Which crystal has a substitution energy of 0.4 eV, within 0.1 eV? There are 13 lead-doped crystals to choose from. We calculate the substitution energy for one at a time, with rev-vdW-DF2 in VASP.

Start with what is known. Earlier calculations give the following distances to the site's neighbours for the candidates.

| candidate | crystal structure | defect | mean distance to neighbours (Å) |
|---|---|---|---|
| AuGe2SbTe5 | P3m1 | Pb-doped, cell of 36 atoms | 3.19 |
| SnBiSbTe4 | R3m | Pb-doped, cell of 28 atoms | 3.22 |
| GeSb2Te2S2 | R3m | Pb-doped, cell of 28 atoms | 3.05 |
| GaSe | P-6m2 | Pb-doped, cell of 32 atoms | 2.78 |
| GeSb2S4 | R3m | Pb-doped, cell of 28 atoms | 2.90 |
| BiSI | Pnma | Pb-doped, cell of 24 atoms | 2.86 |
| Sb2S3 | C2/m | Pb-doped, cell of 30 atoms | 2.77 |
| GeBi4Se7 | P-3m1 | Pb-doped, cell of 36 atoms | 3.04 |
| In2TeSe | P6_3mc | Pb-doped, cell of 32 atoms | 2.99 |
| GaGe2SbTe5 | P3m1 | Pb-doped, cell of 36 atoms | 3.18 |
| GeBi2Te4 | R-3m | Pb-doped, cell of 28 atoms | 3.21 |
| Bi2BrClO2 | P4mm | Pb-doped, cell of 24 atoms | 2.41 |
| BiSe | P-3m1 | Pb-doped, cell of 36 atoms | 3.13 |

What do earlier results tell us? For lead-doped crystals, the substitution energy is mostly lower when the distance to the site's neighbours is larger. We pick candidates with this in mind. We start with Pb-doped GeSb2Te2S2. The result is -0.4 eV. This is too low. So we pick a crystal with a smaller distance to the site's neighbours: Pb-doped GaSe, with 2.78 Å. It gives 1.7 eV. Draw a straight line through the last two points. It meets the target near a distance to the site's neighbours of 2.95 Å. The closest remaining candidate is Pb-doped In2TeSe (2.99 Å). The result is 0.9 eV. The result lies above the target. So we turn to Pb-doped GeBi4Se7, which has a larger distance to the site's neighbours of 3.04 Å. Its value is 0.3 eV. This crystal is the one we were looking for.